## Step by step: screening crystals that contain bismuth for their effective electron mass

Here we search 14 crystals that contain bismuth for one with an effective electron mass of 0.110 mₑ, with a tolerance of 0.020 mₑ. Each step is a PBEsol calculation in VASP for a single candidate.

The table below lists the band gap of each candidate, taken from earlier calculations.

```
candidate,structure,band gap (eV)
LuIn2BiO6,P-3m1,1.17
CdBiS2Cl,Pnma,1.91
LaAl2BiO6,I-42m,2.51
GaTlBi2O6,P-6m2,1.19
NaHf2BiO6,I-42m,2.36
LaScAl4Bi2O12,P-42m,2.53
Li3BiO4,I-42m,1.39
LaIn2BiO6,P-3m1,1.49
NbSn2BiO6,Pmm2,1.59
Al6BiSbAs4,C222,0.85
Al3BiAs2,Imm2,0.55
Al2Ga5BiO12,R3,2.11
ScAlBi2O6,I4/m,1.15
Ca3BiN,Pm-3m,0.31
```

Among crystals that contain bismuth, earlier results show that the effective electron mass is mostly larger when the band gap is larger. This guides our choice of candidate.

We start with NbSn2BiO6. The calculation gives 0.660 mₑ. We are above the target, so we go to ScAlBi2O6, whose band gap of 1.15 eV is smaller. This gives 0.266 mₑ. If the band gap and the result were linked by a straight line, the target would sit at about 0.98 eV. We choose Al6BiSbAs4, whose band gap of 0.85 eV is closest, and get 0.100 mₑ. This lies within the tolerance, so the search ends with this crystal.